The question here is which of 15 crystals of space group P-1 has a band gap of 2.91 eV, within 0.10 eV. The band gap is calculated for one candidate at a time with PBE+D3(BJ) in GPAW. The following table lists the known mean atomic mass of each candidate.

| candidate | mean atomic mass (u) |
|---|---|
| Pt2Se3S | 109.9 |
| Sb8Te10SeS | 118.1 |
| NaH4C3N3O4 | 11.3 |
| Re3Te2Se2Br | 131.5 |
| Sn3Se2S4 | 71.4 |
| ReSeS | 99.1 |
| SbI3Cl8 | 65.5 |
| InSbTe3 | 123.9 |
| TiBr3 | 71.9 |
| Zr3Se2S4 | 62.2 |
| BiPF10 | 35.8 |
| AgAsCl4 | 54.1 |
| In2SeS | 85.2 |
| LiAgAu2Br8 | 95.7 |
| ZrHfCl8 | 55.3 |

The choice is guided by earlier results for crystals of space group P-1, where the band gap is mostly smaller when the mean atomic mass is higher.

For In2SeS, the first crystal calculated, the band gap is 0.71 eV. The result falls short of the target, so the search moves to BiPF10, whose mean atomic mass of 35.8 u is lower. It gives 1.98 eV. Since the result lies below the target, a crystal with a lower mean atomic mass is taken next: NaH4C3N3O4, at 11.3 u, which gives 4.61 eV. With the results in hand, the search comes to an end without a crystal that fits. Both the guiding rule and the values so far indicate a mean atomic mass between 11.3 u and 35.8 u for the wanted crystal, but the untried candidates all fall outside that range. The best approach to 2.91 eV was BiPF10's, at 1.98 eV.